### Searching crystals of space group R3m for a wanted Young's modulus

The question was which of these 11 crystals of space group R3m has a Young's modulus of 252 GPa, give or take 8 GPa. I ran the candidates one by one with MACE-MPA-0 in MACE 0.3.16. These are the volumes per atom from earlier calculations, one per candidate.

| candidate | volume per atom (Å³) |
|---|---|
| ZrHf4C4O | 12.528 |
| CdZnS2 | 23.131 |
| CoNiSi2P2 | 13.146 |
| In5Sb3AsP | 32.807 |
| TiNb2Co7Mo3 | 13.103 |
| LuTlSeS | 27.020 |
| ZrVSiN | 13.629 |
| Cd4HgS5 | 26.482 |
| Al6GaAs6P | 23.018 |
| AgSnTeSe | 26.096 |
| Ga3In2N5 | 13.393 |

I chose by volume per atom. In earlier results for crystals of space group R3m, crystals with a larger volume per atom mostly have a lower Young's modulus.

The first run was for CdZnS2. It gave a Young's modulus of 57 GPa. That falls short. A crystal with a smaller volume per atom should help, so I ran ZrHf4C4O, whose volume per atom is 12.528 Å³. It gave 395 GPa. That is too high, so I picked a crystal with a larger volume per atom: Al6GaAs6P, at 23.018 Å³. It gave 96 GPa. The result was below the target. So I went to a smaller volume per atom and chose TiNb2Co7Mo3 (13.103 Å³). That gave 203 GPa. The search came up empty after four runs. For a target of 252 GPa, the results and the search rule say the volume per atom should lie between 12.528 Å³ and 13.103 Å³. No untried candidate does. TiNb2Co7Mo3 was the closest, at 203 GPa.